### Finding the pressure that gives Si2Ge (Imma) a chosen mean nearest-neighbour distance

At which pressure does the mean nearest-neighbour distance of Si2Ge (Imma) come to 2.3333 Å, within 0.0020 Å? Calculations with LDA in CP2K answer this. Runs are available only at the following settings: 0, 1.5, 3, 4.5 and 6 GPa.

The search starts at 0 GPa, which gives 2.3464 Å. At this point the value is too high. We know that pressure usually brings the atoms closer together. Following that, the next choice is 1.5 GPa, and the result is 2.3339 Å. That is within the tolerance of the target, so the search ends after two runs in total.